Goal: find, among 9 crystals of space group P-4m2, one with a minimum direct gap of 2.466 eV (±0.100 eV). Each candidate is calculated in turn with LDA in GPAW.

Each candidate's formation energy, from earlier calculations:

| candidate | formation energy (eV/atom) |
|---|---|
| Al3CuAs2S2 | −0.67 |
| AlBP2 | −0.27 |
| Al3CuAs2Te2 | −0.38 |
| Be2SeS | −1.00 |
| ZrHfO4 | −3.87 |
| SiGe3 | 0.01 |
| Al3CuAs2Se2 | −0.53 |
| SiSnC2 | 0.34 |
| ZnBeS2 | −1.03 |

Going by past results for crystals of space group P-4m2, those with a higher formation energy mostly show a smaller minimum direct gap, and the candidate is chosen accordingly.

1. SiGe3 goes first and gives a minimum direct gap of 0.552 eV.
2. Too low. A lower formation energy should help, so the next candidate is ZnBeS2, with a formation energy of −1.03 eV/atom. It gives 2.946 eV.
3. By a linear estimate the target needs a formation energy of about −0.82 eV/atom. I ran Al3CuAs2S2 (−0.67 eV/atom), the nearest remaining, and got 1.206 eV.
4. Joining the last two results by a straight line, the target falls at a formation energy of about −0.93 eV/atom. Next is Be2SeS, at −1.00 eV/atom: 2.486 eV.

This crystal fits, so the search stops.